We searched for the biaxial strain in the (0001) plane that brings the band gap of WMoTeSe3 (P3m1) to 0.44 eV within 0.02 eV, calculating each setting with r2SCAN+D3(BJ) in GPAW. Calculations are available only at -3.6, -2.4, -1.2 and 0 %, so the answer is limited to these settings.

At -3.6 %, the starting point, the result is 0.80 eV. With the first run at an extreme setting giving too high a value, there was only one way to go, and -1.2 % was run next, giving 0.68 eV. The last step helped but did not go far enough, so 0 %, further along, came next and gave 0.45 eV. That is close enough to the target, 0.44 eV, and the search stops here after three runs.